### Finding the strain along [100] under uniaxial stress that sets the volume per atom of TiTaC2 (Pmmn)

Here the strain along [100] under uniaxial stress is varied until the volume per atom of TiTaC2 (Pmmn) lies within 0.01 Å³ of 10.69 Å³. Every run uses r2SCAN+SOC and the unnamed program. We are restricted to the settings 0, +0.8, +1.6 and +2.4 %, since runs are possible at these and at no others.

Starting at 0 %, the result is 10.64 Å³.

Our value is too low at this stage. Since stretching a crystal usually gives it more volume, the next setting to try is +1.6 %, and it gives 10.74 Å³.

From a linear estimate, about +0.80 % should hit the target. The closest available setting is +0.8 %, and its result is 10.69 Å³.

This meets the target of 10.69 Å³ within the tolerance, and the search ends after three runs.

All of the calculations discussed so far are summarised below, in the order in which they were made.

| strain (%) | volume per atom (Å³) |
|---|---|
| 0 | 10.64 |
| 1.6 | 10.74 |
| 0.8 | 10.69 |